Which of 12 crystals of space group C2 has a band gap of 3.7 eV, within 0.1 eV? Candidates are calculated one by one with SCAN in VASP. The crystal structures used here had been relaxed with PBE.

Known mean atomic mass for each candidate:

| candidate | mean atomic mass (u) |
|---|---|
| CsCrP2Te7 | 103.6 |
| CdHg2Te3 | 149.4 |
| CsCrP2Se7 | 72.7 |
| Au2SbAsO8 | 59.9 |
| AlInN2O8 | 24.8 |
| Ti3Se2O4 | 40.6 |
| Si2SnO6 | 30.1 |
| Si2SnCO8 | 26.2 |
| Sr5Zr3Si8 | 58.5 |
| ScTaAl2Si2 | 56.0 |
| Mg10AlBi | 39.9 |
| Si3Se2O4 | 34.0 |

Guide for the selection: in earlier results for crystals of space group C2, mean atomic masses and band gaps mostly move in opposite directions. The first crystal calculated is Ti3Se2O4, with a band gap of 1.6 eV. Result too low. Next candidate Si2SnCO8, mean atomic mass 26.2 u, lower than before. Result 3.4 eV. This lies below the target. A crystal with a lower mean atomic mass is tried next: AlInN2O8, at 24.8 u. The result is 3.7 eV. The result is close enough to 3.7 eV, so this crystal is the one. Search finished.